Consider 11 crystals that contain mercury. Using PBEsol+D3 in SIESTA 5.4.2, we calculate the effective electron mass candidate by candidate until one reaches 0.074 mₑ within 0.006 mₑ.

The band gap of every candidate is already known from earlier calculations, and the values are collected in the following table.

| candidate | structure | band gap (eV) |
|---|---|---|
| In2HgSe4 | I-4 | 0.490 |
| ZnCd4HgTe6 | Pm | 0.605 |
| Al3InHg2Te8 | C2 | 0.917 |
| Zn2HgTe2Se | I-4m2 | 0.369 |
| Ca2MgHgI2N2 | Cmm2 | 0.762 |
| In2HgS4 | I-4 | 1.103 |
| In2HgTe4 | I-4 | 0.511 |
| Zn2HgSe2S | I-4m2 | 0.613 |
| AlIn3Hg2Te8 | C2 | 0.693 |
| Mg2HgSe2S | I-4m2 | 1.274 |
| Mg2HgTe2Se | I-4m2 | 0.996 |

For crystals that contain mercury, earlier results indicate that band gap and effective electron mass mostly rise together: those with a larger band gap tend to have a larger effective electron mass. We let this steer the search. The first candidate is Ca2MgHgI2N2, and its effective electron mass comes out as 0.371 mₑ. This is too high, so we turn to a crystal with a smaller band gap: Zn2HgTe2Se, whose band gap is 0.369 eV. It gives 0.038 mₑ. A straight line through the last two results puts the target at a band gap of about 0.411 eV. Of the candidates left, In2HgSe4 comes nearest with 0.490 eV, and it gives 0.060 mₑ. If the last two results are joined by a straight line, the target falls at a band gap of about 0.567 eV. The remaining candidate closest to this is ZnCd4HgTe6, with 0.605 eV, and we find 0.050 mₑ. Contrary to our rule of thumb, ZnCd4HgTe6 takes us further from the target. Clearly the band gap does not decide everything, and the search goes on. Since the result is too low, we choose AlIn3Hg2Te8, whose band gap of 0.693 eV is larger. The calculation gives 0.077 mₑ. With this result the search ends, since the crystal matches the target of 0.074 mₑ.